This record asks which of 14 crystals of four elements has a band gap of 1.54 eV, to within 0.20 eV. The band gap is calculated for one candidate at a time with r2SCAN in GPAW 26.7.0. Structures were taken as relaxed with PBEsol prior to the calculations reported here.

For reference, the mean atomic mass of every candidate is given below.

```
candidate           mean atomic mass (u)
YScTa2O8 (P1)                      51.98
TiTa2V5C4 (P3m1)                   59.38
AlGa4In3P8 (Pm)                    56.13
NbV2WSi4 (Pmm2)                    61.37
ScGa2InO6 (P-3m1)                  39.52
CoNi2AuGe4 (Pm)                    82.98
Al6Ni3PtRh2 (Pmm2)                 61.57
Si2As3PO14 (P1)                    26.79
Zr2HfTiO8 (I-42m)                  44.73
ZrTiPb2O6 (P4/mmm)                 64.95
HfZn2SnO6 (R3)                     52.40
Ga2InSbAs2 (P3m1)                  87.64
Al2Ga2Sb3P (Pm)                    73.71
AlGaBP3 (Imm2)                     33.41
```

For crystals of four elements, earlier results link a higher mean atomic mass to a smaller band gap in most cases, so candidates were chosen with this in mind.

1. NbV2WSi4 is calculated first and gives 0.00 eV.
2. With the result too low, the next choice is Zr2HfTiO8, which has a lower mean atomic mass (44.73 u). The calculation gives 3.88 eV.
3. Draw a straight line through the last two results. It reaches the target near a mean atomic mass of 54.77 u. The closest remaining candidate is AlGa4In3P8 (56.13 u), and it gives 1.64 eV.

The result lies within the tolerance, which makes this the crystal being looked for.